Looking for a band gap on the k-point mesh of 1.09 eV within 0.10 eV among 11 crystals of space group Imma, calculating one candidate at a time with PBE+U in VASP. A gap below 0.1 eV counts as zero. For a start, here is the formation energy of each candidate from earlier calculations.

| candidate | formation energy (eV/atom) |
|---|---|
| KZnCrF6 | -2.937 |
| CsFePtF5 | -2.280 |
| Na2ZnCrF7 | -2.952 |
| ScCrAgO4 | -2.309 |
| Na2MnZnF7 | -2.833 |
| CsInNiF6 | -2.775 |
| KMn2F5 | -2.872 |
| Y2CoOsO7 | -2.585 |
| EuCo3Si2 | -0.465 |
| RbCrAgF6 | -2.550 |
| CrTlCoO4 | -1.619 |

In earlier results for crystals of space group Imma, those with a higher formation energy mostly showed a smaller band gap on the k-point mesh. So we lean on the formation energy when choosing. Run 1 is KZnCrF6, and the band gap on the k-point mesh comes out as 3.25 eV. The last result is above the target, so the search moves to a higher formation energy. CrTlCoO4, with -1.619 eV/atom, gives 0.27 eV. From a straight line through the last two results, we'd want a formation energy near -1.982 eV/atom. CsFePtF5 comes nearest (-2.280 eV/atom) and gives 1.06 eV. So this crystal is the one the search was after. Done after three runs.